The aim is to find the biaxial strain in the (10-10) plane at which the density of states near the Fermi level of LaRu3Si2 (P6/mmm) reaches 0.879 states/eV per atom, within 0.008 states/eV per atom. This is determined by calculations with PBE in FLEUR. The calculations used structures previously relaxed with PBEsol. Calculations are available only at the following settings: -1, 0, +1 and +2 %.

A first calculation at 0 % gives 0.902 states/eV per atom. Too high so far. The direction cannot be inferred from a single run, so the next run is at +1 %, with a result of 0.941 states/eV per atom. A linear estimate based on the last two runs points to about -0.6 %, and the nearest available setting, -1 %, yields 0.864 states/eV per atom. The target of 0.879 states/eV per atom falls between the results for -1 % and 0 %, which are neighbouring settings. Both results miss it by more than the tolerance. The nearest is -1 %, which gives 0.864 states/eV per atom. On a straight line between the two, the target corresponds to roughly -0.6 %.